**A prescribed volume per atom for Ga7SbAs6 (I-4m2) and the biaxial strain in the (001) plane required to reach it**

Calculations with PBEsol, performed with VASP 6.6.1, are used to establish at which biaxial strain in the (001) plane the volume per atom of Ga7SbAs6 (I-4m2) comes to 23.57 Å³ within 0.04 Å³. The settings open to calculation are restricted to -1.6, -0.8, 0, +0.8 and +1.6 %.

At 0 %, the first run yields 23.48 Å³. Because the current result is too low and stretching a crystal usually gives it more volume, the search proceeds to +1.6 %. The value found there is 23.88 Å³. With the target enclosed by the runs at 0 % and +1.6 %, the intermediate setting +0.8 % is chosen next. It gives 23.68 Å³. The target of 23.57 Å³ lies between the results for the neighbouring settings 0 % and +0.8 %, but neither result falls within the tolerance. The closest is obtained at 0 %, with 23.48 Å³. A linear interpolation between the two results reaches the target at about +0.36 %.